Among 10 crystals of three elements, an effective electron mass of 0.16 mₑ, within 0.01 mₑ, is sought. Each candidate is calculated in turn with AM05 in VASP. The minimum direct gap of each candidate, known from earlier calculations, is listed below.

```
candidate	structure	minimum direct gap (eV)
SrHfO3	cubic perovskite	3.986
Ge2CO6	C222	3.146
HfPbO3	cubic perovskite	2.448
LaAuO2	Pnnm	2.202
Sr3Ti2O7	I4/mmm	2.104
ZnGa2S4	I-4	2.424
AlGa2As3	I-4m2	0.859
Ga2CdO4	I-4	1.885
Y2In3N5	R-3m	1.350
GaAl3N4	P-43m	3.335
```

Earlier results for crystals of three elements show that a larger minimum direct gap mostly goes with a larger effective electron mass. This guides the choice of candidates.

The search starts with SrHfO3, which gives 0.47 mₑ. This is too high, so the next candidate has a smaller minimum direct gap: LaAuO2, with 2.202 eV. It gives 0.40 mₑ. Too high. Next is a crystal with a smaller minimum direct gap: Y2In3N5, at 1.350 eV. It gives 0.16 mₑ. Y2In3N5 meets the target with 0.16 mₑ, after three runs.